# Tuning the volume per atom of Nb5N6 (P6_3/mcm) by strain along [11-20] under uniaxial stress

To see at which strain along [11-20] under uniaxial stress Nb5N6 (P6_3/mcm) attains a volume per atom of 11.04 Å³, within 0.01 Å³, we run a sequence of calculations with PET-OMAD-S in UPET 0.3.1. We should keep in mind that runs can only be made at the following settings: 0, +1.2, +2.4 and +3.6 %.

The first calculation is done at 0 %. It gives 10.92 Å³.

The value so far is too low. Since stretching a crystal usually gives it more volume, the next setting should lie on the side this indicates, and so we take +2.4 %, which gives 11.04 Å³. The result is close enough to the target of 11.04 Å³, and no further runs are needed.